The biaxial strain in the (001) plane at which the volume per atom of Sn2TeSe (Amm2) reaches 31.2 Å³, within 0.2 Å³, was sought by calculations at the rev-vdW-DF2 level with Quantum ESPRESSO. No runs can be carried out except at -3, -1.5, 0, +1.5 and +3 %.

Initially, 0 % was used, and 29.5 Å³ was obtained. So far the result is too low. It is known that stretching a crystal usually gives it more volume. Accordingly, +3 % is chosen as the next setting, and 31.1 Å³ is obtained. This lies within the tolerance, and the search is ended.